# Search over biaxial strain in the (001) plane for a target mean nearest-neighbour distance of IrRu (P4/mmm)

Using GPAW 26.7.0 with PW91, we change the biaxial strain in the (001) plane for IrRu (P4/mmm) until its mean nearest-neighbour distance lies within 0.001 Å of 2.719 Å. Only 0, +0.75, +1.5 and +2.25 % are available as settings for the runs.

At +2.25 %, the first result is 2.723 Å. So far the result is too high, and stretching a crystal usually moves its atoms apart. The search therefore moves to +0.75 % and obtains 2.717 Å. The linear estimate from the last two runs is about +1.25 %, so the next run is at +1.5 %, the closest available setting: 2.720 Å. The result is close enough to 2.719 Å, and the search ends here.